For RbScHf2O6 (Amm2), the mean nearest-neighbour distance depends on the pressure. The search seeks a mean nearest-neighbour distance of 2.0857 Å, within 0.0008 Å. The calculations use VASP 6.6.1 with PBE. The possible settings are 0, 2.5, 5 and 7.5 GPa. Values between them were not calculated.

The search starts at 5 GPa. This gives 2.0915 Å.
So far the value was too high. The search moved to 7.5 GPa because pressure usually brings the atoms closer together. This run gave 2.0859 Å.
The value is within the tolerance of the target, so the search stopped.